### Strain along [010] under uniaxial stress as a control parameter for the volume per atom of Si2GeSnO8 (Pmmm)

For Si2GeSnO8 (Pmmm), we look for the strain along [010] under uniaxial stress that gives a volume per atom of 9.67 Å³, accepting a deviation of 0.01 Å³. The runs are done with MACE 0.3.16 at the MACE-MPA-0+D3(BJ) level. Keep in mind that calculations are possible at 0, +0.8, +1.6 and +2.4 % and at no other settings.

The first run, at 0 %, gives 9.48 Å³. Known from physics: stretching a crystal usually gives it more volume. With the current value too low, the search moves to +0.8 % and obtains 9.54 Å³. The last two runs, joined by a straight line, point to roughly +2.53 %. At +2.4 %, the nearest setting available, the result is 9.67 Å³. With this, the target of 9.67 Å³ is met within the tolerance, and the search stops.